We looked for a crystal with a density of 6.4 g/cm³, within 0.2 g/cm³, among 9 crystals of space group Pmm2 that contain nitrogen. Each candidate was calculated in turn with PBE in the unnamed plane-wave code.

Before the search, the mean atomic mass of every candidate was available. These values are listed in the table that follows.

```
candidate   mean atomic mass (u)
In5BN6                      55.7
TaWMo2N4                    76.6
ScAlIn2N4                   44.7
NbWCN                       75.7
TaNbCN                      75.0
TiTaN2                      64.2
HfTi2Nb3N6                  53.1
ZrHfCN                      73.9
TaVN2                       65.0
```

In choosing among the candidates, use was made of earlier results for crystals of space group Pmm2 that contain nitrogen: those with a higher mean atomic mass had mostly shown a higher density.

For TaWMo2N4, the first candidate, the density was 12.2 g/cm³. Too high a value led to ScAlIn2N4, whose mean atomic mass of 44.7 u was lower. The calculation gave 6.4 g/cm³. The search ended with ScAlIn2N4, whose value of 6.4 g/cm³ was close enough to 6.4 g/cm³.